Here we search for the biaxial strain in the (001) plane that gives AlSb (zinc blende) a minimum direct gap of 0.87 eV, within 0.02 eV, using PBE in CP2K. Keep in mind that runs can be done at 0, +1, +2 and +3 % and nowhere in between.

A first run at 0 % gives 1.29 eV. The first result, taken at an end of the range, was too high. That leaves settings on one side only, so we go on with +2 %, which yields 1.00 eV.

From the last two runs, a linear estimate puts the target at about +2.9 %. At +3 %, the nearest available setting, the result is 0.86 eV. This is within the tolerance, so the search stops here.